Which of 14 films that contain scandium has a minimum direct gap of 0.749 eV, to within 0.090 eV? I answer it with PBEsol in VASP, one candidate after another.

From earlier calculations, the candidates have the following values of mean nearest-neighbour distance.

<table>
<tr><th>candidate</th><th>crystal structure</th><th>film</th><th>mean nearest-neighbour distance (Å)</th></tr>
<tr><td>Sc2InN3(001)</td><td>–</td><td>10 Å, Sc at the surface</td><td>2.140</td></tr>
<tr><td>ScInPN(11-20)</td><td>R3m</td><td>5.6 Å</td><td>2.155</td></tr>
<tr><td>ScAl3N4(010)</td><td>Cm</td><td>8.0 Å</td><td>1.870</td></tr>
<tr><td>ScGaO3(001)</td><td>Pnma</td><td>10.0 Å</td><td>1.970</td></tr>
<tr><td>CuScO2(11-20)</td><td>P6_3/mmc</td><td>4.8 Å</td><td>1.871</td></tr>
<tr><td>ScAl2InO6(10-10)</td><td>P-3m1</td><td>8.4 Å</td><td>1.895</td></tr>
<tr><td>YSc2N3(110)</td><td>I4/mmm</td><td>4.6 Å</td><td>2.155</td></tr>
<tr><td>Sc2BiSeBrO3(101)</td><td>–</td><td>7 Å, Se at the surface</td><td>2.134</td></tr>
<tr><td>YScInN3(110)</td><td>I4mm</td><td>7.0 Å</td><td>2.238</td></tr>
<tr><td>Sc2AlGaN4(11-20)</td><td>P3m1</td><td>8.3 Å</td><td>1.936</td></tr>
<tr><td>YScIn2N4(11-20)</td><td>–</td><td>7 Å, Y at the surface</td><td>2.099</td></tr>
<tr><td>MgScSe2I(100)</td><td>I-4m2</td><td>8.5 Å</td><td>2.635</td></tr>
<tr><td>ScInN2(100)</td><td>C2/m</td><td>6.9 Å</td><td>2.219</td></tr>
<tr><td>YScN2(11-20)</td><td>–</td><td>8 Å, Sc at the surface</td><td>2.129</td></tr>
</table>

I let earlier results for films that contain scandium guide the choice. In those, the minimum direct gap is mostly smaller where the mean nearest-neighbour distance is larger. The first candidate is YSc2N3(110), with a minimum direct gap of 0.271 eV. That is too low, so I take a crystal with a smaller mean nearest-neighbour distance next: ScGaO3(001), whose mean nearest-neighbour distance is 1.970 Å. It gives 2.874 eV. Going by a straight line through the last two results, the target lies near a mean nearest-neighbour distance of 2.121 Å. The closest remaining candidate is YScN2(11-20), at 2.129 Å, which gives 1.212 eV. Too high, so I move to a larger mean nearest-neighbour distance. Sc2InN3(001) has 2.140 Å and comes out at 0.689 eV. It falls within the tolerance, so this crystal is the one, found after four runs.